A target work function among films with (010) faces

Among 13 films with (010) faces, I searched for one whose work function is 3.9 eV to within 0.1 eV. Each candidate was calculated separately with PBE in GPAW.

The mean nearest-neighbour distance of each candidate is known from earlier calculations and is listed below.

\begin{tabular}{lrrr}
\hline
candidate & crystal structure & film & mean nearest-neighbour distance (Å) \\
\hline
Ga2Hg(010) & – & 12 Å, Hg at the surface & 2.79 \\
NbMo(010) & Cmmm & 13.8 Å & 2.75 \\
TaNb5P6(010) & Imm2 & 10.0 Å & 2.48 \\
TaNbAsP(010) & Imm2 & 5.2 Å & 2.51 \\
Ca2CdPd(010) & – & 8 Å, Ca at the surface & 2.87 \\
TaNbSe3(010) & P2\_1/m & 6.9 Å & 2.50 \\
Si3Ge5C2(010) & Cm & 5.5 Å & 2.09 \\
BaPSe3(010) & P2\_1/c & 12.2 Å & 2.44 \\
PdPtSi2(010) & Pmc2\_1 & 6.1 Å & 2.40 \\
Hf3WO8(010) & Cmmm & 3.5 Å & 2.00 \\
ZnCuS2(010) & Pmc2\_1 & 13.0 Å & 2.28 \\
SiGeC(010) & C2/m & 5.1 Å & 1.77 \\
TiTaSi4(010) & P2\_1/m & 5.4 Å & 2.49 \\
\hline
\end{tabular}

For films with (010) faces, earlier results show that a larger mean nearest-neighbour distance mostly goes with a smaller work function, and I choose the next candidate on that basis. I began with NbMo(010), whose work function I calculated as 4.5 eV. Since the value exceeds the target, I took Ca2CdPd(010), whose mean nearest-neighbour distance is larger at 2.87 Å. The result was 2.8 eV. From a straight line through the last two results, the target lies at a mean nearest-neighbour distance of about 2.79 Å. The run for Ga2Hg(010), the nearest remaining candidate at 2.79 Å, gave 4.4 eV. None of the candidates met the target of 3.9 eV. From the search rule and the results of three runs, I expect the wanted crystal to have a mean nearest-neighbour distance between 2.79 Å and 2.87 Å. No untried candidate lies in that interval. My closest result is 4.4 eV, for Ga2Hg(010).